At which biaxial strain in the (100) plane does the mean nearest-neighbour distance of Sr2TiO4 (I4/mmm) reach 2.0867 Å, within 0.0020 Å? We answer this with calculations using r2SCAN in VASP 6.6.1. We can only run the calculations at the following settings: -1.5, -0.75, 0, +0.75 and +1.5 %. Values in between are not available.

The calculation at 0 % comes first and gives 2.1125 Å. So far the value is too high. Here some physics helps: stretching a crystal usually moves its atoms apart. Following that, we try -0.75 % and get 2.1000 Å. If we draw a straight line through the last two results, it hits the target at about -1.55 %. We run the nearest available setting, -1.5 %, and get 2.0878 Å. This result is within the tolerance, and we are done after three runs.